Adjusting the biaxial strain in the (0001) plane to give GaSe (P-6m2) a chosen minimum direct gap

The aim is a minimum direct gap of 1.829 eV for GaSe (P-6m2), within 0.030 eV, by changing the biaxial strain in the (0001) plane. Each setting was calculated with r2SCAN+D3(BJ), using GPAW. Since the calculations can only be done at -2.25, -1.5, -0.75 and 0 %, the question really comes down to which of these settings gets closest.

At 0 %, the starting point, the result is 1.452 eV. Starting at an extreme setting has a useful consequence here: the value was too low, so every remaining candidate lies on the same side. The next run used -1.5 % and returned 1.848 eV. That is close enough to 1.829 eV, so no further runs were needed.